**On the strain along [001] under uniaxial stress required for a chosen mean nearest-neighbour distance in MgZn5S6 (Cm)**

At which strain along [001] under uniaxial stress does the mean nearest-neighbour distance of MgZn5S6 (Cm) come to 2.3391 Å, within 0.0005 Å? This question is addressed by PET-MAD-S 1.6+D3(BJ) calculations performed with UPET. The search is restricted to the discrete settings 0, +1, +2 and +3 %.

The search begins at +1 %, where the value is 2.3329 Å. The present value is too low. Because stretching a crystal usually moves its atoms apart, the appropriate next setting is +2 %, and this yields 2.3362 Å.

The last two runs, joined by a straight line, indicate a setting of about +2.9 %. The nearest available choice is +3 %, returning 2.3391 Å. The result agrees with 2.3391 Å to within the tolerance, so the search ends here, after three runs in total.

A chronological summary of all runs discussed above is provided in the table that follows.

| strain (%) | mean nearest-neighbour distance (Å) |
|---|---|
| 1 | 2.3329 |
| 2 | 2.3362 |
| 3 | 2.3391 |